At which biaxial strain in the (0001) plane does the minimum optical phonon frequency of LiCoO2 (R-3m) reach 203.22 cm⁻¹, within 1.00 cm⁻¹? Calculations with PBE in VASP answer this. Calculations can only be carried out at the following settings: 0, +1, +2 and +3 %.

Starting at 0 %, we obtain 221.98 cm⁻¹. Next comes +2 %, which gives 203.34 cm⁻¹. It is chosen because the first run, made at the extreme setting, gave a value that was too high, so only settings on the opposite side are left to try. The search is therefore complete after two runs, with the result within the tolerance.